## Selecting from crystals of four elements by target Young's modulus

The aim is to find, among 11 crystals of four elements, one with a Young's modulus of 328.04 GPa, to within 10.00 GPa. The Young's modulus is calculated with PET-OMat-S in UPET 0.3.1, one candidate at a time. Earlier calculations supply the mean nearest-neighbour distance for the candidates, tabulated here.

| candidate | structure | mean nearest-neighbour distance (Å) |
|---|---|---|
| Sc4AlIn2N7 | R3m | 2.235 |
| Ti2TaCo8Mo | P3m1 | 2.459 |
| AlGaTeS2 | Pmm2 | 2.365 |
| SiGe2SnO8 | Cmm2 | 1.868 |
| NbVCrN3 | P-62c | 1.944 |
| Al6NiCu2Ru3 | Cmmm | 2.559 |
| Li2MgSiS4 | Pmn2_1 | 2.246 |
| CsNaNbSe2 | P3m1 | 2.891 |
| KEuCu5Pd5 | Cmm2 | 2.633 |
| Ti2TaAl2W3 | C2 | 2.585 |
| Al2GaInS6 | R3 | 2.428 |

The choice is guided by earlier results for crystals of four elements: where the mean nearest-neighbour distance is larger, the Young's modulus is mostly lower.

The search starts with Sc4AlIn2N7, which gives 281.59 GPa. The result falls short, so a smaller mean nearest-neighbour distance is tried: NbVCrN3, at 1.944 Å, gives 331.72 GPa. The result is close enough to the target, and the search among crystals stops here.